Our aim is a crystal with a formation energy of -3.363 eV/atom, within 0.100 eV/atom, among 13 crystals of space group P2. We calculate candidates one after the other with LDA in SIESTA 5.4.2.

The candidates and their mean nearest-neighbour distances, known from earlier calculations, appear in the table.

<table>
<tr><th>candidate</th><th>mean nearest-neighbour distance (Å)</th></tr>
<tr><td>MgCdWMoO8</td><td>1.88</td></tr>
<tr><td>ZrHfTiMoO8</td><td>1.97</td></tr>
<tr><td>TiTaMoSi6</td><td>2.52</td></tr>
<tr><td>Si10GeSn5</td><td>2.45</td></tr>
<tr><td>MgCdW2O8</td><td>1.89</td></tr>
<tr><td>ZrHfNbMoO8</td><td>2.01</td></tr>
<tr><td>AuMo2SbO8</td><td>1.88</td></tr>
<tr><td>Sc2TaNbO8</td><td>1.94</td></tr>
<tr><td>TiTaNbSi6</td><td>2.54</td></tr>
<tr><td>ZnCdMo2O8</td><td>1.87</td></tr>
<tr><td>AuPdSn6Bi2</td><td>2.82</td></tr>
<tr><td>GeSn3Pb4</td><td>2.78</td></tr>
<tr><td>MgZnMo2O8</td><td>1.85</td></tr>
</table>

For crystals of space group P2, earlier results show that the formation energy mostly rises with the mean nearest-neighbour distance, with a larger mean nearest-neighbour distance giving a higher formation energy. This steers the search.

Our first calculation, for ZrHfNbMoO8, yields a formation energy of -3.208 eV/atom. We are above the target and move to a smaller mean nearest-neighbour distance: ZrHfTiMoO8, at 1.97 Å, yields -3.358 eV/atom. With this result the crystal matches -3.363 eV/atom, and the search stops after two runs.